### Finding the biaxial strain in the (0001) plane that gives SiGe3 (P3m1) a chosen volume per atom

For SiGe3 (P3m1), we search for the biaxial strain in the (0001) plane that brings the volume per atom to 21.70 Å³, allowing a deviation of 0.05 Å³. All runs use LDA in the unnamed code. Only the following settings are available for runs: -1.5, -0.75, 0, +0.75 and +1.5 %.

The first run, at -1.5 %, gives 20.89 Å³. Our current result is too low. We know that stretching a crystal usually gives it more volume, and this tells us to move to 0 %. There the value is 21.42 Å³.

Drawing a straight line through the last two results, we expect the target near +0.79 %. We run at +0.75 %, the closest setting available, and obtain 21.69 Å³. This meets the target: at +0.75 % the value is 21.69 Å³, after three runs.